Finding the biaxial strain in the (001) plane at which TiAl (P4/mmm) attains a target in-plane stress

To find the biaxial strain in the (001) plane that gives TiAl (P4/mmm) an in-plane stress of -6.1 GPa within 0.5 GPa, I ran a series of r2SCAN calculations with the unnamed code. I could run the calculations only at the following settings: -3, -1.5, +1.5 and +3 %.

At -1.5 %, the first calculation yielded -2.9 GPa. It is known that more stretching needs more tensile stress. Because the current value was too high, this pointed to -3 % as the next setting, and the run there gave -5.9 GPa. Since this value lies within the tolerance, no further runs were needed, and the search took two runs in total.